### Finding the pressure that gives TaNb2VN4 (Pmm2) a chosen maximum zone-centre phonon frequency without LO shift

At what pressure does the maximum zone-centre phonon frequency without LO shift of TaNb2VN4 (Pmm2) come to 687 cm⁻¹, give or take 1 cm⁻¹? This search answers the question with PBEsol calculations run in VASP. Runs are available at 0, 3, 6 and 9 GPa and at no other settings.

We begin at 0 GPa and obtain 660 cm⁻¹.

With the starting setting at the edge of what is available and its result below the target, the search can only proceed in one direction. It moves to 3 GPa, where the calculation returns 670 cm⁻¹.

Drawing a straight line through the last two points puts the target near 8.1 GPa. We run the closest available setting, 9 GPa, and obtain 687 cm⁻¹.

That is within the tolerance, and the search stops here, after three runs in total.